Cd2TeSe (P3m1): biaxial strain in the (0001) plane required for a given mean nearest-neighbour distance

Calculations with PBE in GPAW are used to find the biaxial strain in the (0001) plane at which the mean nearest-neighbour distance of Cd2TeSe (P3m1) equals 2.7526 Å to within 0.0030 Å. The available settings are limited to -3, -1.5, 0, +1.5 and +3 %, and no runs are possible in between.

The initial calculation is made at +1.5 % and returns 2.7386 Å. The result so far is too low, and stretching a crystal usually moves its atoms apart. On that basis the search continues with +3 %, which returns 2.7519 Å. This meets the target: at +3 % the value is 2.7519 Å, after two runs.